Target: electron affinity equal to 2.99 eV within 0.06 eV, among 13 films that contain arsenic. Method r2SCAN, code GPAW 26.7.0, one candidate per run.

For reference, here is the band gap of every candidate, taken from earlier calculations:

| candidate | crystal structure | film | band gap (eV) |
|---|---|---|---|
| AlIn2SbAs2(100) | Imm2 | 6.4 Å | 0.5 |
| BaRu2As2(101) | I4/mmm | 3.9 Å | 0.2 |
| Al2GaAs3(010) | Imm2 | 18.3 Å | 1.3 |
| MgSnAs2(110) | I-42d | 4.3 Å | 1.6 |
| Al4SbAs3(010) | Cm | 6.2 Å | 0.5 |
| AlGa2As3(11-20) | P3m1 | 6.0 Å | 0.6 |
| Al4As3P(010) | Cm | 9.9 Å | 2.0 |
| Al2BAsP2(100) | Imm2 | 5.5 Å | 0.5 |
| Al2InBi2As(010) | Cm | 4.5 Å | 1.5 |
| AlIn2As3(010) | Imm2 | 18.9 Å | 1.1 |
| BeSiAs2(110) | I-42d | 15.1 Å | 0.7 |
| KAsF6(11-20) | R-3 | 3.7 Å | 6.8 |
| AlGa2Sb2As(010) | Imm2 | 8.6 Å | 1.0 |

Earlier results for films that contain arsenic show that those with a larger band gap mostly have a smaller electron affinity. That guides the choice here.

The first run, for AlIn2As3(010), gives 4.05 eV.

The result is too high. MgSnAs2(110), whose band gap is 1.6 eV and so larger, gives 4.11 eV.

Contrary to the rule of thumb, MgSnAs2(110) lands further from the target, so more than band gap matters. Since the value is too high, a larger band gap is needed. KAsF6(11-20), with 6.8 eV, gives 3.03 eV.

That is close enough to 2.99 eV to be within the tolerance, so this crystal is the one sought.